# Searching crystals that contain tin for a set Debye temperature

Which of 11 crystals that contain tin had a Debye temperature of 199 K, within 10 K? We calculated one candidate after another with PET-OMat-S in UPET.

From earlier calculations, the candidates had the following values of mean nearest-neighbour distance:

\begin{tabular}{lrr}
\hline
candidate & structure & mean nearest-neighbour distance (Å) \\
\hline
Sn2PbTe2Se & P3m1 & 3.09 \\
Si7Sn3 & R3m & 2.46 \\
CdSnAs2 & P-4m2 & 2.67 \\
Ti2MnSnO6 & R3 & 1.97 \\
NiCuAg2Sn2 & Immm & 2.69 \\
Si3Ge3SnC & R3m & 2.19 \\
Si4SnC5 & P3m1 & 1.91 \\
CsLaSn2S6 & P4/mmm & 2.73 \\
CsYSn2O6 & P4/mmm & 2.22 \\
Sn4Te3S & Pm-3m & 3.14 \\
Ni3CuSn2Bi & Cm & 2.57 \\
\hline
\end{tabular}

Among crystals that contain tin, earlier results had shown that the Debye temperature was mostly lower where the mean nearest-neighbour distance was larger. We used this to pick candidates.

The search began with Si4SnC5, at 869 K. To bring the value down, we picked Sn4Te3S, with a larger mean nearest-neighbour distance of 3.14 Å, and obtained 195 K. With this result the crystal was identified, and the search was complete.